Using PET-OMAD-S in UPET, I vary the biaxial strain in the (100) plane until the volume per atom of HfTi3O8 (C2/m) is 10.886 Å³ to within 0.010 Å³. I can only run the calculations at 0, +1, +2 and +3 %.

Run 1 at 0 %: 10.809 Å³. The current value is too low, and stretching a crystal usually gives it more volume. That points me to +1 %, which came out at 10.888 Å³. Good enough: the result is within tolerance, and I made two runs in total. Interpolated between the runs, the setting for exactly 10.886 Å³ is about +0.97 %.